# The maximum zone-centre phonon frequency without LO shift of MgGa2GeN4 (I-4) as a function of biaxial strain in the (001) plane

At what biaxial strain in the (001) plane would the maximum zone-centre phonon frequency without LO shift of MgGa2GeN4 (I-4) reach 687.70 cm⁻¹, within 1.00 cm⁻¹? Calculations with PBEsol in the unnamed plane-wave code were used to find out. Only a fixed set of settings was available for the simulations: -0.75, 0, +0.75 and +1.5 %.

The initial run was made at −0.75 % and gave 702.37 cm⁻¹. Since the first run, at one end of the settings, had landed too high, the remaining candidates all lay on one side of it. The calculation at +0.75 % followed and returned 687.64 cm⁻¹. That was close enough to 687.70 cm⁻¹, and the search ended after two runs.